Selecting from crystals of space group Cmc2_1 by mean nearest-neighbour distance

Which of 8 crystals of space group Cmc2_1 has a mean nearest-neighbour distance of 2.48 Å, within 0.03 Å? The mean nearest-neighbour distance is calculated with r2SCAN in VASP, one candidate at a time. Known for all candidates is the mean atomic mass, listed here:

| candidate | mean atomic mass (u) |
|---|---|
| HfGeTe4 | 126.92 |
| Mg3Se2S | 43.82 |
| LiGe2N3 | 32.37 |
| MoSbP | 82.89 |
| Cd3Se2S | 87.87 |
| Li2GeO3 | 22.42 |
| Y3ScO6 | 40.77 |
| BaCaSnO4 | 51.44 |

The choice rests on earlier results for crystals of space group Cmc2_1, in which a higher mean atomic mass mostly comes with a larger mean nearest-neighbour distance.

Calculated first, Y3ScO6 gives a mean nearest-neighbour distance of 2.14 Å. Too low, so the search moves to a higher mean atomic mass. MoSbP, at 82.89 u, gives 2.51 Å. This crystal meets the target within the tolerance, which ends the search.